Tuning the mean nearest-neighbour distance of ZnCdHgTe3 (P3m1) by biaxial strain in the (0001) plane

For ZnCdHgTe3 (P3m1), the mean nearest-neighbour distance should reach 2.7190 Å, give or take 0.0010 Å. The setting varied is the biaxial strain in the (0001) plane, and each run uses PET-MAD-S 1.6 in UPET. Runs are available only at the following settings: -3.6, -2.4, -1.2 and 0 %.

The first calculation is done at 0 % and comes out at 2.7402 Å. So far the result is too high. It is known that stretching a crystal usually moves its atoms apart, which points the search toward −1.2 %. That run gives 2.7296 Å. A linear estimate from the last two runs points to about −2.4 %. The run is made at −2.4 %, the nearest available setting, and yields 2.7194 Å. This result is close enough to the target of 2.7190 Å, and the search stops after three runs.